This entry records a search among 12 films that contain silicon for a work function of 4.08 eV, within 0.05 eV. I run r2SCAN in the unnamed plane-wave code for one candidate at a time.

I list the mean nearest-neighbour distance of each candidate here, as known from earlier calculations.

| candidate | crystal structure | film | mean nearest-neighbour distance (Å) |
|---|---|---|---|
| NiRuSiSn(100) | Pmn2_1 | 5.5 Å | 2.3355 |
| NiPtSiGe(010) | Pmc2_1 | 6.0 Å | 2.3194 |
| ThRh2Si2(100) | I4/mmm | 6.1 Å | 2.5038 |
| W2SiC(11-20) | P-6m2 | 10.4 Å | 2.2226 |
| Si2GeC(11-20) | P3m1 | 5.1 Å | 1.9785 |
| TiTaSi4(110) | F222 | 6.2 Å | 2.4384 |
| ZrSi(100) | Pnma | 3.5 Å | 2.5536 |
| TaSi2(11-20) | P6_222 | 6.4 Å | 2.5274 |
| ZrTi2Ta3Si6(100) | – | 10 Å, Zr at the surface | 2.5827 |
| BaPdSiGe2(100) | I4mm | 4.5 Å | 2.6545 |
| Ti3MoSi2C6(100) | C2 | 9.7 Å | 1.8998 |
| YIr2Si2(100) | I4/mmm | 12.0 Å | 2.4963 |

The choice is guided by earlier results for films that contain silicon, where a larger mean nearest-neighbour distance has mostly come with a smaller work function.

Starting with TiTaSi4(110), I obtain a work function of 4.22 eV. The result is too high. Next is YIr2Si2(100), whose mean nearest-neighbour distance is larger at 2.4963 Å, and it gives 4.46 eV. The rule of thumb fails for YIr2Si2(100): the result moved away from the target. Clearly the mean nearest-neighbour distance is not all that matters. I keep searching. To bring the value down I go to a larger mean nearest-neighbour distance: BaPdSiGe2(100) at 2.6545 Å gives 3.53 eV. Drawing a straight line through the two most recent results, the target corresponds to a mean nearest-neighbour distance of roughly 2.5609 Å. Of the candidates left, ZrSi(100) (2.5536 Å) is nearest, and its result is 2.93 eV. The result for ZrSi(100) moved away from the target, against the rule of thumb, so the mean nearest-neighbour distance is not all that counts. I continue the search. To bring the value up I go to a smaller mean nearest-neighbour distance: ThRh2Si2(100) at 2.5038 Å gives 4.11 eV. The result is close enough to 4.08 eV, which makes this the crystal I was after.